At what number of layers does MoS2 (R3m) reach a minimum direct gap of 1.78 eV, to within 0.01 eV? Calculations with PBE in FLEUR answer this. For the structures, we used geometries relaxed with PBE+D3(BJ). We can run calculations at 1, 2, 3 and 4 layers and at no other settings.

A first calculation at 2 layers yields 1.70 eV.

This is below the target. With only one point, the direction is not yet clear, so we try 4 layers next, which gives 1.54 eV.

Wrong direction, then: the next run is on the other side, at 1 layer, and gives 1.78 eV.

The result lies within the tolerance, which ends the search after three runs.